At what strain along [110] under uniaxial stress does the volume per atom of SrB6 (Pm-3m) reach 10.27 Å³, to within 0.01 Å³? This question is addressed here by calculations with r2SCAN+D3(BJ) in GPAW. The set of settings at which calculations were possible is limited to -2.25, -1.5, -0.75 and 0 %.

At 0 %, the initial run yields 10.39 Å³. Given that the present result is too high, and given that stretching a crystal usually gives it more volume, the appropriate next setting is -0.75 %. It gives 10.35 Å³. Drawing a straight line through the two most recent results suggests about -2.25 %. The run is therefore made at -2.25 %, the nearest available setting, and yields 10.27 Å³. This value meets the target of 10.27 Å³ within the tolerance, so no further runs are required.